The task: among 10 crystals that contain silicon, find a crystal with a minimum direct gap of 7.100 eV, within 0.200 eV. The unnamed code with HSE03 calculates one candidate after another. PBEsol provides the relaxed crystal structures that these calculations start from. The known mean atomic mass of all candidates appears in the following table.

<table>
<tr><th>candidate</th><th>structure</th><th>mean atomic mass (u)</th></tr>
<tr><td>Ga2SiGeO7</td><td>Cm</td><td>32.0</td></tr>
<tr><td>ZrSiC2</td><td>P6_3mc</td><td>35.8</td></tr>
<tr><td>Ru2SiGe</td><td>P2_1</td><td>75.7</td></tr>
<tr><td>Si4GeSn</td><td>P-1</td><td>50.6</td></tr>
<tr><td>MoSiSn</td><td>P3_212</td><td>80.9</td></tr>
<tr><td>TiPdSi</td><td>half-Heusler</td><td>60.8</td></tr>
<tr><td>ZrSiO4</td><td>Cmmm</td><td>30.6</td></tr>
<tr><td>SiO2</td><td>P4_12_12</td><td>20.0</td></tr>
<tr><td>Si3Ge</td><td>R3m</td><td>39.2</td></tr>
<tr><td>HfSiC2</td><td>Cm</td><td>57.6</td></tr>
</table>

Earlier results for crystals that contain silicon show that those with a higher mean atomic mass mostly have a smaller minimum direct gap, and this guides the choice of the next candidate.

A first calculation for ZrSiC2 yields 1.138 eV.

The result lies below the target. We therefore turn to SiO2, whose mean atomic mass of 20.0 u is lower, and obtain 7.101 eV.

That matches the target of 7.100 eV, and the search stops after two runs.